**Finding a crystal with a wanted density among crystals of space group P4/mmm that contain oxygen**

The question here is which of 12 crystals of space group P4/mmm that contain oxygen has a density of 5.99 g/cm³, within 0.20 g/cm³. The density is calculated one candidate at a time with PBE in VASP.

The table below lists the known mean atomic mass for each of the candidates.

| candidate | mean atomic mass (u) |
|---|---|
| RuSnPb2O6 | 73.0 |
| LiAgO | 43.6 |
| CaFeCO2 | 28.0 |
| Ca2TiSiO6 | 25.2 |
| NbSnPb2O6 | 72.2 |
| LaYAl2O6 | 37.8 |
| SrCoTeO2 | 61.2 |
| NaNb2AlO6 | 33.2 |
| Ba2HfTiO6 | 59.7 |
| CaRuSeO2 | 50.4 |
| La2CrFeO6 | 48.2 |
| ScNbSn2O6 | 47.1 |

Earlier results for crystals of space group P4/mmm that contain oxygen show that those with a higher mean atomic mass mostly also have a higher density. This was used to guide the choice of candidates.

1. RuSnPb2O6 is calculated first, with a result of 9.07 g/cm³.
2. This is too high, so the next candidate has a lower mean atomic mass: LiAgO, with 43.6 u. It gives 5.87 g/cm³.

This result is close enough to the target of 5.99 g/cm³, so the search ends with this crystal after two runs.